The question here is which biaxial strain in the (001) plane gives SrTi2PbO6 (I-42m) a strain normal to the plane of 0.36 %, within 0.08 %, and we settled it with PET-OMAD-S calculations in UPET. The available runs are restricted to -1, -0.5, +0.5 and +1 %, and intermediate settings were not computed.

We started at −1 %, which gives 0.83 %. Given that a crystal that is stretched in a plane usually gets thinner across it, a value that is too high points toward −0.5 %, and the run there gave 0.40 %. The target, 0.36 %, is thus reached within the tolerance after two runs, and the search ends.